# Selecting one of the crystals that contain fluorine by its shear modulus

Which of the 10 crystals that contain fluorine has a shear modulus within 1.00 GPa of 17.38 GPa? I calculated the candidates in turn with PET-MAD-S 1.6+D3(BJ), using UPET.

Listed here is the formation energy of each candidate, as obtained in earlier calculations.

\begin{tabular}{lrr}
\hline
candidate & structure & formation energy (eV/atom) \\
\hline
MgZnF4 & I4\_1md & -3.249 \\
SrCa2F6 & Immm & -4.296 \\
Rb4SrSe2F2 & P4/mmm & -1.810 \\
CaPbF4 & R-3m & -3.432 \\
NaLi2F3 & Immm & -3.117 \\
Rb2MgZnF6 & P4/mmm & -3.239 \\
SrCaI2F2 & R-3m & -3.046 \\
Sc2In2As3F3 & C2 & -1.884 \\
BaPbF4 & P4/nmm & -3.391 \\
BaLiTeF & P4/nmm & -2.659 \\
\hline
\end{tabular}

Earlier results for crystals that contain fluorine show that those with a higher formation energy mostly have a lower shear modulus, and this is used to guide the choice of candidates. The calculation for BaLiTeF, the first candidate, gives 25.63 GPa. Since the result is above the target, I chose a crystal with a higher formation energy, namely Sc2In2As3F3 (-1.884 eV/atom), which gave 16.87 GPa. This crystal is accordingly the one that was being looked for, and no further candidates need to be examined.